# Finding a crystal with the wanted Young's modulus among crystals of four elements

Which of these 14 crystals of four elements reaches a Young's modulus of 52.38 GPa, within 9.00 GPa? We find out by running MACE-MPA-0 in MACE on one candidate after another.

From earlier calculations we already know the volume per atom of each candidate:

```
candidate	volume per atom (Å³)
ZrHf2CN2 (I4mm)	12.0
Al5Sb2As2P (Cm)	25.0
LiPb2IO6 (Fm-3m)	13.3
ZrWGe2O8 (Cmm2)	11.2
CoNi2PtMo4 (P4/mmm)	13.6
AlGa2BSb4 (Pm)	26.8
MgZn3Cd2O6 (C2)	13.8
Sr2LaTaAs4 (C2/m)	26.7
ZrSi2GeO8 (C2)	17.2
Rb3K3Ag2O2 (P4mm)	32.9
Ba2FeBiO6 (Fm-3m)	14.8
FeCo2WP2 (Pmn2_1)	11.4
RbMg4As2P (P4/mmm)	25.5
In4Sb2AsP (Cm)	32.0
```

We can use a trend from earlier results. For crystals of four elements, the Young's modulus is mostly lower where the volume per atom is larger.

The first candidate, Ba2FeBiO6, comes out at 160.79 GPa.

The value is too high. Going to a larger volume per atom, the next candidate is Al5Sb2As2P at 25.0 Å³, giving 81.69 GPa.

The last two results, joined by a straight line, suggest a volume per atom of about 28.8 Å³. Nearest among the rest is AlGa2BSb4 with 26.8 Å³, and it comes out at 68.22 GPa.

Too high, so we move to a larger volume per atom and try In4Sb2AsP (32.0 Å³), which gives 48.45 GPa.

That matches 52.38 GPa within the tolerance, so this crystal is our answer.